The task is to find the strain along [001] under uniaxial stress at which Si2GeO6 (C222) has a band gap of 4.977 eV, to within 0.004 eV. The calculations use r2SCAN in VASP. The geometries used here come from earlier relaxations with PBE. The choice of settings is limited to -2, -1, 0, +1 and +2 %.

The search begins at 0 %, with a result of 4.962 eV. Since the value is too low and the direction is unknown, we try +2 %. This gives 4.888 eV. Since the last change led away from the target, we try -1 % instead and obtain 4.976 eV. The result lies within the tolerance, and the target of 4.977 eV is met after three runs.